Finding the pressure that gives PbF2 (fluorite) a chosen lattice parameter a

At which pressure does the lattice parameter a of PbF2 (fluorite) come to 5.82 Å? The tolerance is 0.02 Å. To answer this, I ran r2SCAN calculations in GPAW. Runs are possible only at the following settings: 0, 5, 10, 15 and 20 GPa.

The first run, at 10 GPa, gives 5.72 Å.

So far the result is too low. Since pressure usually shortens the lattice parameters, the next setting should be 5 GPa. The run with 5 GPa gives 5.81 Å.

This is within the tolerance. The search is complete.